The question is which share of O replaced by S brings the mean nearest-neighbour distance of TaNbW2O8 (Cmm2) to 2.15 Å, within 0.02 Å. Calculations with r2SCAN in VASP 6.6.1 answer it. Runs are possible only at 0, 25, 62.5, 87.5 and 100 %.

Run one is at 87.5 %. It gives 2.27 Å. That is too high. The direction is not yet clear, so a second run follows at 25 %. It gives 2.05 Å. A straight line through the last two runs reaches the target near 53 %. The nearest available setting is 62.5 %. It gives 2.15 Å. This matches the target within the tolerance. The search ends here.